## Which of the crystals of space group Fd-3m comes closest to a target Young's modulus

Here the task is to pick, out of 9 crystals of space group Fd-3m, one whose Young's modulus is 256.7 GPa, within 7.0 GPa. Each candidate is run separately with PBEsol in GPAW. Here is the mean nearest-neighbour distance for each candidate, taken from earlier calculations:

| candidate | mean nearest-neighbour distance (Å) |
|---|---|
| Al2Si2O7 | 1.81 |
| Co | 2.40 |
| RbAlO2 | 2.15 |
| LiAl | 2.75 |
| KAlO2 | 2.14 |
| LiCd | 2.86 |
| CsAlO2 | 2.17 |
| Sn3N4 | 2.12 |
| LiZn | 2.63 |

For crystals of space group Fd-3m, earlier results suggest that a larger mean nearest-neighbour distance usually comes with a lower Young's modulus, so the choice follows that trend.

Starting with Al2Si2O7, the result is 268.4 GPa.

Too high. Moving to a larger mean nearest-neighbour distance, the next candidate is Sn3N4 at 2.12 Å, giving 250.4 GPa.

Close enough: this is the crystal that was wanted.